Which of the crystals of three elements reaches the wanted c-axis phonon-limited resistivity at 300 K?

Which of 8 crystals of three elements has a c-axis phonon-limited resistivity at 300 K of 16.7 μΩ cm, within 1.0 μΩ cm? We calculate the c-axis phonon-limited resistivity at 300 K one candidate at a time with PBEsol in the unnamed code.

The table below lists the Drude plasma energy of each candidate from earlier calculations.

```json
[
  {"candidate": "ZrNb2C3", "structure": "P-3m1", "Drude plasma energy (eV)": 5.512},
  {"candidate": "ZrTaC2", "structure": "P-4m2", "Drude plasma energy (eV)": 4.590},
  {"candidate": "CuAg2Sn", "structure": "I-4m2", "Drude plasma energy (eV)": 6.637},
  {"candidate": "Nb2SiC", "structure": "P-6m2", "Drude plasma energy (eV)": 3.293},
  {"candidate": "TiNbC2", "structure": "P-3m1", "Drude plasma energy (eV)": 4.630},
  {"candidate": "In2CuAu", "structure": "P-3m1", "Drude plasma energy (eV)": 8.133},
  {"candidate": "HfNbSi2", "structure": "P4/mmm", "Drude plasma energy (eV)": 4.410},
  {"candidate": "ZrTi2N3", "structure": "I4/mmm", "Drude plasma energy (eV)": 6.638}
]
```

We choose candidates using a trend from earlier results for crystals of three elements: where the Drude plasma energy is higher, the c-axis phonon-limited resistivity at 300 K is mostly lower.

For HfNbSi2, the first candidate, we get 46.6 μΩ cm. Too high, so we pick ZrTi2N3, with a higher Drude plasma energy of 6.638 eV, and get 40.0 μΩ cm. This is too high, so we move to a crystal with a higher Drude plasma energy: In2CuAu, with 8.133 eV. It gives 10.0 μΩ cm. We close the search with three runs done and no hit. The wanted crystal should have a Drude plasma energy between 6.638 eV and 8.133 eV, according to the results and the search rule, but the list of untried candidates holds none in that range. The closest value belongs to In2CuAu, at 10.0 μΩ cm.